**Which pressure brings GeS (rock salt) to the target mean nearest-neighbour distance?**

This part looks for the pressure that gives GeS (rock salt) a mean nearest-neighbour distance of 2.61 Å, within 0.01 Å. All runs use r2SCAN in VASP. Calculations are only available at the following settings: 0, 2.5, 5 and 7.5 GPa.

The first run, at 0 GPa, gives 2.69 Å. The value so far is too high. Since pressure usually brings the atoms closer together, the next setting to try is 5 GPa, which gave 2.64 Å. Drawing a straight line through the last two results puts the target at about 8.0 GPa. We run at 7.5 GPa, the closest setting available, and get 2.61 Å. That is within the tolerance, so the search stops here.